Using FLEUR MaX-R8.1 and LDA, we search for the biaxial strain in the (100) plane at which TiNbGe2 (Amm2) reaches a density of states at the Fermi level of 0.52 states/eV per atom within 0.01 states/eV per atom. Before these calculations, all structures were relaxed with a different method, PBEsol. Calculations are available only at the following settings: -0.75, 0, +0.75 and +1.5 %.

At 0 %, the first result is 0.47 states/eV per atom. One run cannot show whether to increase or decrease the setting, and the value is too low. At +0.75 % we obtain 0.52 states/eV per atom. Here the result meets the target within the tolerance, and the search is complete after two runs.